**The Fermi velocity of VPd3 (I4/mmm) as a function of biaxial strain in the (001) plane**

To pin down the biaxial strain in the (001) plane at which VPd3 (I4/mmm) had a Fermi velocity of 3.03 ×10⁵ m/s, within 0.02 ×10⁵ m/s, a series of PBE runs was made in FLEUR MaX-R8.1. The atomic positions and cells came from an earlier relaxation with PBEsol. Only a fixed set of settings was available for the simulations: -2.4, -1.2, 0, +1.2 and +2.4 %.

The search began at +2.4 %, which gave 2.84 ×10⁵ m/s. An extreme setting opened the search and produced a value below the target. The next step therefore went the only way left, to 0 %, where the result was 2.97 ×10⁵ m/s. The last two runs, joined by a straight line, pointed to roughly −1.1 %. At −1.2 %, the closest setting on offer, the result was 3.07 ×10⁵ m/s. The target of 3.03 ×10⁵ m/s lay between the results for −1.2 % and 0 %, two neighbouring settings, but neither came within the tolerance. The closer of the two was −1.2 %, at 3.07 ×10⁵ m/s. A straight line between the two results reached the target at about −0.7 %.